For InCuSe2 (P-4m2), the question is what pressure gives a volume per atom of 23.980 Å³, within 0.030 Å³. Runs at different settings were calculated in ABINIT with PBEsol. Only a fixed set of settings is available for the runs, namely 0, 0.5, 1, 1.5 and 2 GPa.

The value at 0 GPa, the first setting tried, is 24.141 Å³.

The current result is too high. From physics it is known that pressure lowers the volume per atom. Following this, the next run used 0.5 GPa and gave 23.959 Å³.

This is within the tolerance of the target, so the search ends here.

If the runs are interpolated, the setting for exactly 23.980 Å³ comes out as about 0.442 GPa.